Search over biaxial strain in the (0001) plane for a target band gap in Li2TaNbO6 (R-3)

We search for the biaxial strain in the (0001) plane at which the band gap of Li2TaNbO6 (R-3) reaches 2.79 eV within 0.01 eV, computing each run with PBE in Quantum ESPRESSO 7.5. Runs are possible only at -1, 0, +1 and +2 %, and the search therefore stays within this set.

Starting at 0 %, we find 2.82 eV. Too high. A single run gives no direction, so we add a run at +2 %, which yields 2.75 eV.

The last two runs define a line that meets the target at roughly +0.9 %. We take the nearest setting, +1 %, and get 2.79 eV. That meets the tolerance, so no further run is needed.